Tuning the lattice parameter a of Ta2O5 (I4/mmm) through the pressure

Which pressure brings the lattice parameter a of Ta2O5 (I4/mmm) to 5.240 Å, give or take 0.002 Å? Runs with PBEsol in GPAW settle it. The available runs cover 0, 2.5, 5 and 7.5 GPa and nothing in between.

The first run, at 7.5 GPa, gives 5.221 Å.
So far the result is too low, and pressure usually shortens the lattice parameters. That points the search toward 2.5 GPa, where the value becomes 5.239 Å.
This result falls inside the tolerance, and the search stops here.